Let's find, for Cu (P6_3/mmc), the share of Cu replaced by Zn at which the lattice parameter a is 2.557 Å, allowing 0.002 Å either way. The calculations are done with SevenNet-0 in SevenNet 0.13.0. Here the choice is fixed in advance: a run is possible at 0, 2.78, 6.25 and 25 % and at no other setting.

Our first run is at 2.78 %, and it returns 2.560 Å.

Since the value is above the target and one run doesn't show the direction, we add a second run at 0 %, which gives 2.556 Å.

Close enough to 2.557 Å, and the search ends after two runs.

Between the runs, an interpolation puts exactly 2.557 Å at about 0.69 %.